We want the biaxial strain in the (0001) plane that brings the band gap of BN (P6_3/mmc) to 3.20 eV, to within 0.02 eV. Calculations with LDA in PySCF 2.15.1 are used to find it. The geometries used here come from an earlier relaxation with rev-vdW-DF2. In this workflow the setting can take the values -2, -1, 0, +1 and +2 % and nothing in between.

Our first setting is 0 %. The result is 3.34 eV. Since the result is too high and a single point says nothing about the direction, we add a run at +2 %, which gives 3.19 eV. The result is within the tolerance, which ends the search. An interpolation between the runs puts the exact value of 3.20 eV at about +1.87 %.